Finding the biaxial strain in the (001) plane at which TiCd (P4/nmm) reaches a target basal-plane Drude plasma energy

To find the biaxial strain in the (001) plane at which the basal-plane Drude plasma energy of TiCd (P4/nmm) is 4.100 eV, within 0.030 eV, I ran a series of calculations with r2SCAN in the unnamed plane-wave code. The settings open to us are 0, +1, +2 and +3 %, and no other values can be run.

At 0 %, the first calculation came out at 4.470 eV.

Because the run at the end of the range already gave too high a value, the remaining candidates all lay on one side of it. Of those, +1 % was next, and it gave 4.363 eV.

A linear estimate from the last two runs gives roughly +3.5 %, and since +3 % is the nearest available setting, I ran that and obtained 3.821 eV.

Drawing a straight line through the last two results puts the target at roughly +2.0 %. The closest setting I could use was +2 %, and there the result was 4.114 eV.

Since this lies within the tolerance, the search was complete after four runs.